At which biaxial strain in the (10-10) plane does the band gap of CdTe (wurtzite) reach 0.571 eV, within 0.010 eV? We answer this with PBEsol calculations in Quantum ESPRESSO. The settings available for the runs are 0, +1, +2 and +3 %, and no others.

The first run, at 0 %, gives 0.659 eV. The value from the first run, made at the extreme setting, is too high. With only one direction left, we take +1 % next. The result is 0.569 eV.

That is within the tolerance, and the search ends after two runs. Interpolated between the results, the setting for exactly 0.571 eV is about +0.98 %.